At which pressure does the mean nearest-neighbour distance of NiRuGe2 (P2_1) reach 2.4403 Å, within 0.0010 Å? This is answered here by calculations with PBE in VASP 6.6.1. For reference, the available settings are 0, 4, 8 and 12 GPa, and no others.

At 0 GPa, the first calculation yields 2.4475 Å. It is known that pressure usually brings the atoms closer together. With the current value too high, the next setting to try is 4 GPa, which yields 2.4400 Å. With this, the target of 2.4403 Å is reached within the tolerance, and no further runs are needed. By interpolation, the value would equal 2.4403 Å at about 3.84 GPa.